**Search of crystals of space group I-4 for a set value of density of states near the Fermi level**

This section records a search among 11 crystals of space group I-4 for one with a density of states near the Fermi level of 0.091 states/eV per atom, with a tolerance of 0.020 states/eV per atom. Candidates are calculated one after another with r2SCAN using GPAW. The table below gives the known mean atomic mass of each candidate.

```
candidate   mean atomic mass (u)
Zn2SiSnBi4                139.18
Ge5SnPb4                  131.07
Be2GeSnBi4                130.66
CdGe2SnP4                  62.53
Si2GeSnN4                  37.94
CdCuGe2P4                  55.64
BeSn2PbAs4                 94.17
Cu2GeSnP4                  55.29
BeCuSn2As4                 76.21
MgCu4S5                    43.88
CuAgHgPbS4                 88.43
```

Previous work on crystals of space group I-4 shows that a higher mean atomic mass usually goes with a lower density of states near the Fermi level. Within crystals of space group I-4, this serves as a guide when choosing which candidate to calculate. The first calculation, for CdGe2SnP4, yields 0.292 states/eV per atom. Since the result exceeds the target, BeSn2PbAs4 is chosen next for its higher mean atomic mass of 94.17 u. Its value is 0.459 states/eV per atom. With BeSn2PbAs4 the result moves the wrong way, so the mean atomic mass is only a rough guide. The search continues from here. Since the result exceeds the target, Zn2SiSnBi4 is chosen next for its higher mean atomic mass of 139.18 u. Its value is 0.038 states/eV per atom. A linear estimate from the last two results places the target at a mean atomic mass of about 133.51 u. The nearest remaining candidate is Ge5SnPb4, at 131.07 u, which yields 0.095 states/eV per atom. The calculation for Ge5SnPb4 gives 0.095 states/eV per atom, which lies within the tolerance. The search ends here, after four runs.